We looked for a crystal among 10 crystals that contain germanium whose minimum direct gap is 2.75 eV, with a tolerance of 0.09 eV. Each candidate was calculated in turn with PBE in SIESTA 5.4.2. All crystal structures come from an earlier relaxation with PBEsol.

We already have the mean atomic mass for all candidates. It is given in the following table.

<table>
<tr><th>candidate</th><th>structure</th><th>mean atomic mass (u)</th></tr>
<tr><td>ZnCdSiGeO6</td><td>R3</td><td>37.4</td></tr>
<tr><td>ZrHfGe2O8</td><td>C222</td><td>45.2</td></tr>
<tr><td>Si5Ge6Pb</td><td>C2</td><td>65.3</td></tr>
<tr><td>Hf2SiGeO8</td><td>Cmmm</td><td>48.8</td></tr>
<tr><td>SiGeSn2O8</td><td>Cmmm</td><td>38.8</td></tr>
<tr><td>Hf2SiGeO8</td><td>Pm</td><td>48.8</td></tr>
<tr><td>ZrSiGe2O6</td><td>P4/mmm</td><td>36.1</td></tr>
<tr><td>Si2Ge3Sn</td><td>Imm2</td><td>65.5</td></tr>
<tr><td>SiGeO4</td><td>P-42_1m</td><td>27.5</td></tr>
<tr><td>Zr2HfGeO8</td><td>Pmm2</td><td>46.8</td></tr>
</table>

For crystals that contain germanium, a higher mean atomic mass usually goes along with a smaller minimum direct gap, based on earlier results. This helped us choose the next candidate.

For Si2Ge3Sn, our first candidate, we get a minimum direct gap of 0.65 eV.

That falls short of the target. Moving to a lower mean atomic mass, we tried ZnCdSiGeO6 at 37.4 u, which gives 2.54 eV.

Drawing a straight line through the two latest results, we expect the target near a mean atomic mass of 34.3 u. The closest remaining candidate is ZrSiGe2O6 at 36.1 u, which gives 1.27 eV.

With ZrSiGe2O6 the value moved the wrong way, even though the rule of thumb said otherwise. The mean atomic mass alone does not settle it, so we went on. Since the value is below the target, a crystal with a lower mean atomic mass is chosen next. This is SiGeO4 (27.5 u), which gives 2.81 eV.

So this is the crystal we were looking for.